The minimum direct gap of AlGa3O6 (Cm) was calculated with VASP at the PBEsol level for several values of the biaxial strain in the (010) plane, until a value of 2.76 eV was reached within 0.01 eV. Only the settings -1.5, -1, -0.5 and 0 % could be sampled in the calculations.

At 0 %, a value of 2.68 eV was obtained.

The first run was performed at an end of the range of settings and fell short of the target. The remaining candidates therefore lay on one side only, and the calculation was repeated with -1 %, giving 2.76 eV. Agreement within the tolerance was thereby reached after two runs, and the search was ended.